## Finding the pressure that gives WMo3N4 (P6_3mc) the wanted mean nearest-neighbour distance

Task: find the pressure at which the mean nearest-neighbour distance of WMo3N4 (P6_3mc) reaches 2.1379 Å, within 0.0005 Å. Each trial is an r2SCAN calculation in the unnamed code. Keep in mind that calculations are possible at 0, 2.5, 5 and 7.5 GPa only.

Starting at 0 GPa, the result is 2.1409 Å. So far the result is too high, and it is known that pressure usually brings the atoms closer together. The search therefore continues with 2.5 GPa and obtains 2.1377 Å. Since this is within the tolerance, no further runs are needed. In total the search took two runs.